Target lattice parameter c of Ti2AlC (P6_3/mmc): search over the pressure

The lattice parameter c of Ti2AlC (P6_3/mmc) is to be brought to 13.3916 Å, within 0.0300 Å, by choosing the pressure. Calculations use PBEsol in GPAW. Only the settings 0, 5, 10 and 15 GPa are available for calculation.

Starting at 10 GPa, the result is 13.3423 Å. The last result was too low. The relevant physical fact is that pressure usually shortens the lattice parameters. Accordingly, 0 GPa was chosen next. This run gave 13.6325 Å. The target lies between the results at 0 GPa and 10 GPa. The next run is at 5 GPa, between the two, and gives 13.4761 Å. The settings 5 GPa and 10 GPa are neighbours among those available. The target of 13.3916 Å lies between their results. Neither result is within the tolerance. The closer one comes from 10 GPa, with 13.3423 Å. A straight line between the two results reaches the target at about 8.2 GPa.